Using r2SCAN in VASP 6.6.1, I calculate the density of 15 crystals that contain aluminium one at a time until one reaches 4.7 g/cm³ within 0.2 g/cm³.

I start from the known mean atomic mass of the candidates, listed here.

| candidate | structure | mean atomic mass (u) |
|---|---|---|
| GaAlN2 | Pmn2_1 | 31.2 |
| AlS | rock salt | 29.5 |
| Sc2AlIn3N6 | Fmmm | 45.4 |
| Al3InAs2P2 | Amm2 | 50.9 |
| AlGaB2N4 | Cm | 21.8 |
| Al2Ga3In4BSb10 | C2 | 97.5 |
| Ti4Al7Pt | Pmmm | 48.0 |
| AlB3P4 | Amm2 | 22.9 |
| Al2CO | R-3m | 20.5 |
| AlAg | CsCl type | 67.4 |
| TaAlW5Mo | R3m | 152.9 |
| AlCo3C | Pm-3m | 43.2 |
| Ti2AlGa | Cmmm | 48.1 |
| LaAl2BiO6 | P4/mmm | 49.8 |
| Al4CoPtRu2 | P4/mmm | 70.5 |

In earlier results for crystals that contain aluminium, the density was mostly higher when the mean atomic mass was higher. This guides the search.

First I calculate Ti2AlGa and get 5.1 g/cm³. Too high, so I move to a lower mean atomic mass and pick Sc2AlIn3N6 (45.4 u). The result is 6.5 g/cm³. The rule of thumb fails for Sc2AlIn3N6: its result is further from the target. So the mean atomic mass does not settle it, and I keep searching. Since the result exceeds the target, the next choice is AlS, whose mean atomic mass of 29.5 u is lower. It yields 2.9 g/cm³. A straight line through the last two results puts the target at a mean atomic mass of about 37.5 u. Of the candidates left, AlCo3C comes nearest, with 43.2 u, and it gives 7.1 g/cm³. From the last two results, a linear estimate puts the target at a mean atomic mass of about 35.4 u. Among the remaining crystals, GaAlN2 is closest with 31.2 u. It gives 4.7 g/cm³. With this crystal the search is complete after five runs.